At which pressure does the longitudinal speed of sound of AlSb (zinc blende) reach 4.782 km/s, within 0.010 km/s? We answer this with PBEsol calculations in Quantum ESPRESSO. Only the settings 0, 0.5, 1 and 2 GPa are admissible for the calculations.

Starting from 0 GPa, the calculation gives 4.684 km/s. The opening run at the edge of the range produced a value that is too low. With one side excluded, the search continues at 0.5 GPa, which yields 4.719 km/s. Drawing a straight line through the last two results points to about 1.40 GPa. The run at 1 GPa, closest to this, gives 4.752 km/s. Right direction, insufficient step: we continue to 2 GPa and obtain 4.816 km/s. Neither 1 GPa nor 2 GPa, which are neighbours in the set of available settings, reaches the target of 4.782 km/s within the tolerance, although their results lie on opposite sides of it. 1 GPa gives the closest value, 4.752 km/s. A linear estimate places the target at roughly 1.47 GPa.